The aim is to identify one of 8 crystals with the cubic perovskite structure with a maximum zone-centre phonon frequency without LO shift of 619.07 cm⁻¹, accurate to 20.00 cm⁻¹, and rev-vdW-DF2 calculations in CP2K are carried out candidate by candidate. Earlier calculations provide the volume per atom for every candidate, as summarised below.

```
candidate  volume per atom (Å³)
CsGeI3                    42.48
CsGeBr3                   34.39
SrZrO3                    14.49
SrSnO3                    14.00
SrTaO3                    13.09
SrHfO3                    13.88
SrTiO3                    12.11
CsGeCl3                   29.68
```

The choice of candidates was guided by earlier results for crystals with the cubic perovskite structure, in which a larger volume per atom is mostly accompanied by a lower maximum zone-centre phonon frequency without LO shift. The search starts with SrZrO3, for which the calculation gives 538.51 cm⁻¹. As the result falls short of the target, the search turns to a crystal with a smaller volume per atom, namely SrTaO3 (13.09 Å³), and obtains 610.34 cm⁻¹. This crystal is therefore the one that was sought, and the search ended there.